Among 14 crystals of space group Pmm2, which one reaches a minimum direct gap of 0.933 eV, to within 0.100 eV? Candidates are calculated one by one with r2SCAN in the unnamed plane-wave code. Earlier calculations already give the volume per atom for every candidate. These values are collected in the following table.

```
candidate     volume per atom (Å³)
KLaTi2O6                      11.9
Zr3TiO8                       11.0
TiPbBi2O6                     17.1
Zr3TiSe8                      27.6
Al5GaP6                       20.5
BaSrHf2O6                     14.3
In3As2P                       27.5
CdHgSeS                       27.4
Nb2O5                         12.4
MgZn5Se6                      23.3
ZrSnPb2O6                     14.2
Cs2Pb2Br3Cl3                  39.3
HfSnPb2O6                     14.0
TiSnPb2O6                     13.2
```

Among crystals of space group Pmm2, the volume per atom and the minimum direct gap have mostly moved in opposite directions in earlier results: where the volume per atom is larger, the minimum direct gap is usually smaller. The search uses this as a guide.

I start with Al5GaP6, which gives 1.897 eV. The result is above the target. I turn to a crystal with a larger volume per atom, Zr3TiSe8 (27.6 Å³), which gives 0.887 eV. So this is the crystal that fits the target of 0.933 eV. The search ends after two runs.